A target minimum direct gap sought across crystals that contain silicon

This entry documents a search among 11 crystals that contain silicon for a minimum direct gap of 3.0 eV (tolerance 0.2 eV), evaluating candidates individually with mBEEF in VASP 6.6.1. The formation energy of each candidate is known from earlier calculations and is listed below.

\begin{tabular}{lrr}
\hline
candidate & structure & formation energy (eV/atom) \\
\hline
CdCu2SiSe2S2 & Fmm2 & -0.4893 \\
BaNa2SiSe4 & I-42m & -1.3380 \\
TiSiO4 & I-4m2 & -3.0385 \\
SiGeO4 & I-4 & -2.4874 \\
CdSiAs2 & I-42d & -0.1933 \\
Cd2SiSnP4 & I-4 & -0.1914 \\
CdSiAsP & I2\_12\_12\_1 & -0.2188 \\
HfSiO4 & F-43m & -3.3894 \\
SiGe3 & P-4m2 & 0.0125 \\
MgCu2SiS4 & I-42m & -0.8063 \\
SnSiO4 & I-4 & -2.2809 \\
\hline
\end{tabular}

The choice of candidate is guided by earlier results for crystals that contain silicon: where the formation energy is higher, the minimum direct gap is mostly smaller.

The first candidate is Cd2SiSnP4, with a minimum direct gap of 1.7 eV.

This result is too low. A crystal with a lower formation energy is therefore next. This is BaNa2SiSe4, with a formation energy of -1.3380 eV/atom. It gives 3.0 eV.

This value lies within the tolerance, which identifies the crystal sought. The search stops after two runs.